Task: find the strain along [001] under uniaxial stress at which the density of V2ZnO6 (C2/m) reaches 4.345 g/cm³, within 0.008 g/cm³. Each run calculates the density with PBEsol in GPAW 26.7.0. Only the settings -2, -1, 0, +1 and +2 % are available for runs.

Run 1 at −2 %: 4.513 g/cm³.

With the value too high, the search moves toward 0 % because stretching a crystal usually lowers its density. That run gives 4.450 g/cm³.

Not far enough yet. The run at +1 %, further in the same direction, gives 4.404 g/cm³.

A straight line through the last two runs reaches the target at about +2.3 %. The nearest available setting, +2 %, gives 4.344 g/cm³.

The tolerance is met, which completes the search after four runs.